Finding a crystal with a chosen minimum direct gap among crystals that contain arsenic

Among 14 crystals that contain arsenic, we look for a minimum direct gap of 1.201 eV, within 0.050 eV. The minimum direct gap of each candidate is calculated in turn, with PBE in FLEUR. Keep in mind that the structures were not relaxed with the same method: the relaxation was done with PBEsol.

To guide the search we use the mean atomic mass, already known for each candidate and listed below.

| candidate | mean atomic mass (u) |
|---|---|
| SrZn2As2 (P-3m1) | 73.6 |
| Al4SbAsP2 (Pmm2) | 45.8 |
| Li3As (P6/mmm) | 23.9 |
| Mg3AsH3 (Pm-3m) | 21.6 |
| In2AsP (P3m1) | 83.9 |
| KSr2AsCl2 (P-6m2) | 60.0 |
| Ga2InAsP2 (P3m1) | 65.2 |
| Al3As2N (I-4m2) | 40.8 |
| K4CdAs2 (R-3m) | 59.8 |
| ZnSiAs2 (I-42d) | 60.8 |
| RbPb2AsBr2 (P-6m2) | 122.4 |
| Al2Ga2AsP3 (Pm) | 45.2 |
| Al3In5AsP7 (Cm) | 59.2 |
| Al2InSb2As (Imm2) | 81.2 |

Earlier results for crystals that contain arsenic show that those with a higher mean atomic mass mostly have a smaller minimum direct gap. We use this to guide the choice.

The search starts at KSr2AsCl2, and the minimum direct gap we obtain is 0.631 eV. That is too low, so we turn to a crystal with a lower mean atomic mass: Al3As2N, with 40.8 u. It gives 0.278 eV. With Al3As2N, the result moved away from the target although the mean atomic mass pointed the other way. We take this into account and go on. We fell short, so next comes Mg3AsH3, whose mean atomic mass of 21.6 u is lower. Its result is 2.269 eV. A straight line through the last two results puts the target at a mean atomic mass of about 31.9 u. Of the candidates left, Li3As comes nearest, with 23.9 u, and it gives 1.236 eV. So this crystal fits the target within the tolerance, and we stop here.